# Finding the biaxial strain in the (0001) plane that gives Ga8Se5S3 (P3m1) a chosen minimum direct gap

Our task is to find the biaxial strain in the (0001) plane that brings the minimum direct gap of Ga8Se5S3 (P3m1) to 1.12 eV, within 0.02 eV. Each trial is a calculation with LDA, run in SIESTA. Before these calculations, each structure had been relaxed with r2SCAN+D3(BJ). The choice is restricted. Runs are possible at -1, -0.5, 0, +0.5 and +1 %, and not at values in between.

We start at 0 %. The result is 1.01 eV. Too low. Since one run gives no direction, the next run is at +0.5 %, and it yields 0.89 eV. Following the straight line through the last two runs leads to about -0.46 %. So the next run is at -0.5 %, which yields 1.13 eV. The result lies within the tolerance, so no further runs are needed.

For reference, all of these runs are collected in the table that follows. They appear in the order in which they were carried out.

\begin{tabular}{lr}
\hline
strain (\%) & minimum direct gap (eV) \\
\hline
0 & 1.01 \\
0.5 & 0.89 \\
-0.5 & 1.13 \\
\hline
\end{tabular}